Here I determine, with BLYP calculations in VASP, the strain along [100] under uniaxial stress at which ZrTiPb2O6 (I4mm) has a minimum direct gap of 2.600 eV within 0.010 eV. The crystal structures had been relaxed with PBE before these calculations. The available settings are -1, 0, +1 and +2 %, and I have no runs between them.

Starting at 0 %, I get 2.803 eV. This is above the target, and one run does not show which way to move. A second run at +2 % gives 2.597 eV. That is close enough to the target of 2.600 eV, and the search ends here.